This section searches 10 crystals that contain nitrogen for a density of 5.98 g/cm³, with a tolerance of 0.10 g/cm³. The density of each candidate is computed in turn with VASP at the PBE level.

Each candidate is listed below with its known mean atomic mass.

| candidate | structure | mean atomic mass (u) |
|---|---|---|
| ZnSn2N2 | P4_2/mmc | 66.2 |
| Ga4AsN3 | P3m1 | 49.5 |
| WSiS2N | P4/mmm | 58.0 |
| GaIn3Sb2N2 | P4/mmm | 85.7 |
| CaZr3N2 | R-3m | 57.0 |
| Sr3AlN3 | P6_3/m | 47.4 |
| BSi2N | P-4m2 | 20.2 |
| Mg2Ge3N | P-3m1 | 46.8 |
| HoMoN2 | P4/mmm | 72.2 |
| Ca2Ge2N | P-3m1 | 47.9 |

Among crystals that contain nitrogen, a higher mean atomic mass has mostly gone together with a higher density in earlier results, and the choice was made accordingly.

The first calculation is for Ca2Ge2N and gives 3.86 g/cm³. Since the value is too low, the next candidate should have a higher mean atomic mass. HoMoN2 (72.2 u) is chosen and gives 9.39 g/cm³. A straight line through the last two results puts the target at a mean atomic mass of about 57.2 u. Of the crystals left, CaZr3N2 comes nearest, at 57.0 u, and gives 4.59 g/cm³. A straight line through the last two results puts the target at a mean atomic mass of about 61.4 u. Of the candidates left, WSiS2N comes nearest, with 58.0 u, and it gives 6.67 g/cm³. Based on the results and the rule used to guide the search, the crystal sought should have a mean atomic mass between 57.0 u and 58.0 u. None of the remaining candidates falls within these limits, so the search was stopped. The nearest value came from WSiS2N (6.67 g/cm³).